The effective hole mass we want: a search through sheets that contain selenium

The question is which of 10 sheets that contain selenium has an effective hole mass of 0.698 mₑ, within 0.020 mₑ. I calculate the effective hole mass with rVV10 in VASP, one candidate at a time.

From earlier calculations, the candidates have the following values of band gap.

| candidate | form | band gap (eV) |
|---|---|---|
| Th2SeS5 | single layer | 1.5 |
| Al2Se5 | 2 layers | 1.3 |
| Sn4SeS7 | single layer | 1.2 |
| AsSe2 | 2 layers | 1.1 |
| HfIn2Se3 | single layer | 0.5 |
| Ge2SeS | 3 layers | 1.1 |
| Hf4SeS7 | single layer | 1.1 |
| MgPSe3 | 3 layers | 1.9 |
| MoSe2 | single layer | 1.4 |
| PbSeO3 | 2 layers | 3.0 |

Among sheets that contain selenium, a larger band gap mostly goes with a larger effective hole mass, according to earlier results. That guides which candidate I try.

First comes PbSeO3. Its effective hole mass is 3.342 mₑ.

The value is too high. Next is AsSe2, with a smaller band gap of 1.1 eV, and it gives 0.314 mₑ.

Going by a straight line through the last two results, the target lies near a band gap of 1.3 eV. The closest remaining candidate is Al2Se5, at 1.3 eV, which gives 0.693 mₑ.

That is within the tolerance, so this is the crystal the search was for.